Here the question was which of 14 yttrium-doped crystals reaches a change in volume per atom of 2.33 %, to within 0.20 %. The candidates were done one after another with PET-OMAD-S in UPET.

Previous calculations provide the distance to the site's neighbours of all candidates, as follows:

```
candidate   crystal structure                     defect  mean distance to neighbours (Å)
ZrO2                   rutile  Y-doped, cell of 24 atoms                             2.22
Ga2O3                    R-3c  Y-doped, cell of 40 atoms                             2.21
La2Ti2SiO9               C2/m  Y-doped, cell of 28 atoms                             2.40
Mg2Zn5O7                  R3m  Y-doped, cell of 42 atoms                             2.13
Sc2O3                    R-3c  Y-doped, cell of 40 atoms                             2.24
SrIn2                P6_3/mmc  Y-doped, cell of 24 atoms                             3.52
Zr3HfS8                    Pm  Y-doped, cell of 24 atoms                             2.72
Ba5Ga5Sn                P-6m2  Y-doped, cell of 33 atoms                             3.40
SnO2                 P4_2/mnm  Y-doped, cell of 24 atoms                             2.20
HfFe2MoSb2                R3m  Y-doped, cell of 24 atoms                             2.88
Mg3Zn5O8                 P3m1  Y-doped, cell of 48 atoms                             2.15
LuH2                 fluorite  Y-doped, cell of 24 atoms                             2.20
HfNbC2                 P4/mmm  Y-doped, cell of 32 atoms                             2.33
BaTiO3                    R3m  Y-doped, cell of 35 atoms                             2.74
```

The choice is guided by earlier results for yttrium-doped crystals: in those, a larger distance to the site's neighbours mostly came with a smaller change in volume per atom.

The search begins with Y-doped Ba5Ga5Sn. Its change in volume per atom is -2.33 %. Too low, so the next choice is a crystal whose distance to the site's neighbours is smaller. That is Y-doped La2Ti2SiO9, at 2.40 Å, and it comes out at -2.86 %. Against expectation, the result for Y-doped La2Ti2SiO9 is further from the target. The distance to the site's neighbours is evidently not the whole story, so the search continues. Since the value falls short, the next candidate is Y-doped Mg3Zn5O8, whose distance to the site's neighbours of 2.15 Å is smaller. The result is 1.85 %. That is too low, so the next candidate should have a smaller distance to the site's neighbours: Y-doped Mg2Zn5O7, with a distance to the site's neighbours of 2.13 Å. It gives 2.42 %. This is close enough to the target of 2.33 %, so the search ends here, after four runs.